Among 14 crystals of space group Imm2 that contain phosphorus, a crystal with a mean nearest-neighbour distance of 2.06 Å, to within 0.02 Å, was sought. Candidates were calculated one after another with PBEsol, using GPAW. The following table gives the mean atomic mass of each candidate, which was known before the search began.

```
candidate	mean atomic mass (u)
TaNbP2	84
Nb2P2SeS	60
In2AsP	84
ZrMoP2	62
AlB2AsP2	31
B3SbAsP	43
Na3P2NO6	20
Al3AsP2	36
In3SbP2	88
In3BiAsP	110
In5As4P	90
Al5As4P	47
Al3SbAsP	51
TaNbAsP	95
```

Earlier work on crystals of space group Imm2 that contain phosphorus had shown a general tendency for a higher mean atomic mass to accompany a larger mean nearest-neighbour distance, and the search followed this tendency.

Na3P2NO6 was calculated first, and its mean nearest-neighbour distance was found to be 1.69 Å. Being too low, the result led to the choice of Nb2P2SeS, a crystal with a higher mean atomic mass of 60 u, which yielded 2.48 Å. A linear estimate based on the last two results gave a mean atomic mass of about 39 u. The candidate Al3AsP2, with 36 u, was closest and resulted in 2.38 Å. The value lay above the target, so the search moved to a lower mean atomic mass. For AlB2AsP2, with 31 u, the calculation gave 2.08 Å. The search concluded with AlB2AsP2, whose value of 2.08 Å met the target.